# Searching over the biaxial strain in the (100) plane for a chosen band gap of Zn2CdTe3 (C222_1)

The question is at which biaxial strain in the (100) plane the band gap of Zn2CdTe3 (C222_1) reaches 1.378 eV, within 0.009 eV. I answered it with calculations using r2SCAN in GPAW 26.7.0. Settings other than 0, +0.75, +1.5 and +2.25 % could not be run, so only those values are covered.

At 0 %, the first calculation comes out at 1.549 eV. With the first run at the end of the range already too high, the search could only move one way. Running +0.75 % gave 1.503 eV.

Based on a straight line through the previous two runs, about +2.79 % should do it. Running at +2.25 %, the nearest option, gives 1.378 eV. Close enough: the result is within tolerance, and three runs were needed in total.